Our goal here: a minimum direct gap of 1.45 eV for Bi2S3 (single layer), within 0.01 eV, by choosing the right biaxial strain in its plane. All runs are done with PBE+D3 in PySCF. Before running these calculations, we relaxed all structures with PBEsol. You can pick from 0, +1.2, +2.4 and +3.6 %, and no other settings are possible for the runs.

Starting at 0 %, we obtain 1.51 eV.

The first run used the setting at one end of the range, and its result was already too high. That leaves only the settings on one side, so the next run uses +1.2 %, which gives 1.45 eV.

That falls within the tolerance, so the search is finished.